In this exercise, the volume per atom of 10 crystals of space group Pnma is calculated one candidate at a time, using optB88-vdW in CP2K, until one comes within 0.5 Å³ of 14.4 Å³. We already know the mean atomic mass of all the candidates. The values are listed below.

| candidate | mean atomic mass (u) |
|---|---|
| PdGe | 90 |
| BaH2 | 46 |
| HfSi | 103 |
| SnS | 75 |
| Al2Ru | 52 |
| SrH2 | 30 |
| CaH2 | 14 |
| Ca2In | 65 |
| GeO | 44 |
| GeS | 52 |

To guide the choice, we rely on earlier results for crystals of space group Pnma: where the mean atomic mass is higher, the volume per atom is mostly larger as well.

The first candidate is GeS, whose volume per atom comes out at 22.1 Å³. Since the value is too high, we try CaH2, whose mean atomic mass is lower at 14 u. The result is 11.6 Å³. A linear estimate from the last two results suggests a mean atomic mass of about 24 u. Among those left, SrH2 is nearest, with 30 u. Its result is 14.7 Å³. This time the target is met: SrH2 gives 14.7 Å³. In total, three runs were needed.